### The longitudinal speed of sound of crystals of space group P-4m2: a screening study

The search covers 12 crystals of space group P-4m2, with a target longitudinal speed of sound of 4.262 km/s and a tolerance of 0.100 km/s. The longitudinal speed of sound of one candidate at a time is calculated with PET-OMat-S in UPET. Known values of mean atomic mass for all candidates are given below.

```
candidate,mean atomic mass (u)
PtSnS4,74
LaPr3Mg8,63
Ga2SbP,73
Pt2NCl,110
Si3Sn,51
MgHgS2,72
CaAlIn,61
ZnBeS2,35
Al3AsP2,36
Sc2Co3Ru3C2,59
MgZn3Se4,67
Mn2Co2SbAs,71
```

The choice of candidates follows a trend seen in earlier results for crystals of space group P-4m2, where a higher mean atomic mass mostly goes with a lower longitudinal speed of sound.

For LaPr3Mg8, the first candidate, the longitudinal speed of sound comes out as 3.820 km/s.

Since the value falls short of the target, a crystal with a lower mean atomic mass is chosen next. This is Sc2Co3Ru3C2, at 59 u, which gives 6.715 km/s.

With the result too high, the search turns to a higher mean atomic mass. CaAlIn, with 61 u, gives 4.329 km/s.

At 4.329 km/s, the result for CaAlIn meets the target. In total, three runs were made.